The target is a band gap of 3.997 eV, with a tolerance of 0.060 eV, among 9 crystals of space group R-3. Each candidate is calculated in turn with PBEsol in FLEUR MaX-R8.1.

Already available for all candidates is the mean atomic mass, given in this table.

| candidate | mean atomic mass (u) |
|---|---|
| Ga2O3 | 37.49 |
| MgSnO3 | 38.20 |
| LiNbO3 | 29.57 |
| La4Hf3O12 | 67.53 |
| ZnSiO3 | 28.29 |
| Mo6PbS8 | 69.29 |
| Ca3WO6 | 40.01 |
| MgGeO3 | 28.99 |
| MgSiO3 | 20.08 |

For crystals of space group R-3, earlier results suggest that the band gap is mostly smaller where the mean atomic mass is higher. Candidates are chosen with this in mind. First in line is Ca3WO6, with a band gap of 3.387 eV. The result falls short of the target. Moving to a lower mean atomic mass, the next candidate is LiNbO3 (29.57 u), which gives 3.960 eV. This crystal is the one that was looked for, found after two runs.